Which of 15 crystals that contain sodium has a band gap of 0.80 eV, within 0.20 eV? I calculate the band gap candidate by candidate with LDA in FLEUR. Before these calculations, I had relaxed the crystal structures with PBEsol. I use the known mean atomic mass of each candidate, given in this table:

| candidate | structure | mean atomic mass (u) |
|---|---|---|
| Na4SeS | P4/mmm | 34 |
| NaCuSe | P4/nmm | 55 |
| NaIrSi3 | I4mm | 60 |
| KNaH2 | P4/mmm | 16 |
| NaNbSO2 | P4/mmm | 36 |
| NaBiS2 | R-3m | 74 |
| NaPb3 | Cu3Au type | 161 |
| Na4Mg2SeS3 | Fmm2 | 32 |
| Na3SbS3 | R3c | 41 |
| NaCl | rock salt | 29 |
| CsNa2Bi | Heusler | 97 |
| Na3Li3Br2Cl4 | C2/m | 33 |
| NaYS2 | R-3m | 44 |
| NaH | rock salt | 12 |
| Na3Bi | Fm-3m | 69 |

Among crystals that contain sodium, a higher mean atomic mass has mostly gone with a smaller band gap in earlier results. I let this guide my choice.

Run 1: Na3Bi, with a band gap of 0.00 eV. With the result below the target, I go to a lower mean atomic mass and calculate NaCuSe (55 u). It gives 0.00 eV. Too low. The next candidate has a lower mean atomic mass: NaNbSO2 (36 u). The result is 0.82 eV. This crystal is the one I was looking for, so the search ends here.